Which of 12 crystals of space group I-4m2 has a mean nearest-neighbour distance of 2.49 Å, within 0.03 Å? The mean nearest-neighbour distance is calculated with PBE in ABINIT 10.8.3 for one candidate at a time. Already known for each candidate is the mean atomic mass, given in the following table.

```
candidate  mean atomic mass (u)
VGaSi2O8                  25.40
GeSnO4                    42.56
HfTiGe2O8                 41.63
VAlO4                     23.65
YVSi2O8                   27.00
Si2Sn                     58.29
ScNbSi2O8                 26.84
Hf2TiSiO8                 46.74
GaIn2P3                   65.38
TaNbB2O8                  35.29
Zr2TiSnO8                 39.75
ZrHfO4                    55.62
```

Among crystals of space group I-4m2, a higher mean atomic mass has mostly gone with a larger mean nearest-neighbour distance in earlier results, and this guides the search.

To begin with, GeSnO4 is calculated and yields 1.95 Å. Since the result is too low, the next candidate has a higher mean atomic mass. This is Si2Sn, at 58.29 u, and it gives 2.51 Å. Since this is within the tolerance of the target value, this crystal is the one that was looked for, found after two runs.